Screening crystals that contain silicon for a given density

The task is to pick out, from 11 crystals that contain silicon, a crystal whose density is 3.9 g/cm³ within 0.3 g/cm³. Candidates are run one after another with PBE in GPAW 26.7.0. Each candidate's mean atomic mass, known beforehand, is listed below.

```
candidate       structure  mean atomic mass (u)
Ti4PtSi3               Pm                  58.9
NbWMo2Si8           I-4m2                  57.8
NiRuSi2            Pmn2_1                  54.0
IrMoSi       half-Heusler                 105.4
V2SiGe3              Amm2                  58.0
Si6GeC5              P31m                  25.1
Si3Ge3Sn2              Cm                  67.4
Ti3Co3SiGe2         P-62m                  54.9
ZnW6SiSe6             P-6                 119.3
CaSi                 Cmcm                  34.1
AgSiF6                P-1                  31.2
```

Within crystals that contain silicon, earlier results suggest that a higher mean atomic mass mostly means a higher density. Candidates picked with that in mind.

First candidate: NiRuSi2, density 6.9 g/cm³.

Since the last result is too high, tried Si6GeC5 (a lower mean atomic mass, 25.1 u) and got 3.5 g/cm³.

The last two results, joined by a straight line, meet the target at a mean atomic mass of about 28.5 u. Of the remaining crystals, AgSiF6 (31.2 u) is closest. It gives 3.9 g/cm³.

This crystal meets the target of 3.9 g/cm³. Search ended after three runs.